Finding the share of Cl replaced by I that gives CsPbCl3 (cubic perovskite) a chosen volume per atom

At what share of Cl replaced by I does the volume per atom of CsPbCl3 (cubic perovskite) reach 38.81 Å³, within 0.80 Å³? Calculations with PBE in CP2K 2026.2 answer this. Each run must use one of the listed settings. These are 0, 33.3, 66.7 and 100 %.

The first run, at 66.7 %, gives 48.07 Å³. The result is too high. One run says nothing about direction. So 33.3 % is tried. The result is 43.21 Å³. Draw a straight line through the last two results. It hits the target at about 3 %. We run the nearest setting, 0 %, and get 38.25 Å³. It meets the tolerance. In total the search took three runs.